Search among crystals of space group C2/m for a specified band gap

Which of 13 crystals of space group C2/m has a band gap of 1.060 eV, within 0.100 eV? To answer this, candidates are calculated one after another using PBE+D3 in GPAW 26.7.0. Prior to these calculations, all structures had been relaxed using PBE+D3(BJ).

Each candidate's mean atomic mass is known beforehand and is given in the table below.

| candidate | mean atomic mass (u) |
|---|---|
| As2Se3 | 77.4 |
| Bi4AsTe4I | 154.8 |
| AgBiCl4 | 76.4 |
| MgZnH4O4 | 15.8 |
| BiSbTeSe2 | 123.3 |
| MgHgTe10 | 125.1 |
| MgZnCl4 | 38.6 |
| AsP2 | 45.6 |
| MgHgS10 | 45.5 |
| BiSb3Te6 | 134.0 |
| CdHgCl4 | 75.8 |
| CuAsBr4 | 76.3 |
| Mg2SnBr6 | 71.9 |

In earlier work on crystals of space group C2/m, those with a higher mean atomic mass were mostly found to have a smaller band gap. Candidates are picked with this in mind.

The search starts with BiSb3Te6, which gives 0.000 eV.

The result lies below the target. The next choice, BiSbTeSe2, has a lower mean atomic mass of 123.3 u and gives 0.268 eV.

A straight line through the two most recent results gives an estimated mean atomic mass of 91.7 u for the target. As2Se3, whose mean atomic mass of 77.4 u is the nearest available, gives 0.488 eV.

The value falls short of the target, so the next candidate should have a lower mean atomic mass. CdHgCl4, at 75.8 u, gives 2.423 eV.

With the value above the target, a candidate with a higher mean atomic mass is needed, and AgBiCl4 (76.4 u) gives 1.644 eV.

On the basis of the search rule and the values obtained, the required mean atomic mass lies between 76.4 u and 77.4 u. None of the candidates not yet calculated has a mean atomic mass in this interval, and the search therefore stops here. The nearest value obtained was 0.488 eV, for As2Se3.